For BN (P6_3/mmc), the lattice thermal conductivity at 300 K depends on the pressure. We look for the setting that gives 259.39 W/(m K), within 6.00 W/(m K), using rev-vdW-DF2 in VASP. Only a fixed set of settings can be run: 0, 2, 4 and 8 GPa.

The first run, at 0 GPa, gives 226.44 W/(m K). The opening run, at one extreme of the settings, fell short of the target. Because of this, only settings on one side are left. We try 2 GPa next and obtain 259.61 W/(m K). That is close enough to 259.39 W/(m K), and we can stop here. The runs can also be interpolated. This gives about 1.99 GPa as the setting for exactly 259.39 W/(m K).